Finding the biaxial strain in the (0001) plane at which Be3Cd3Se5S (P3m1) reaches a target minimum direct gap

To answer at which biaxial strain in the (0001) plane the minimum direct gap of Be3Cd3Se5S (P3m1) reaches 0.62 eV within 0.03 eV, runs with PBE in the unnamed code are carried out. Only the settings -4.5, -3, -1.5 and 0 % were available for the runs.

The first run, at 0 %, gives 0.96 eV. A value that is too high at an end of the range leaves just one direction to go. So the search moves to -3 %. This run gives 0.61 eV. This is within the tolerance, so the search ends here.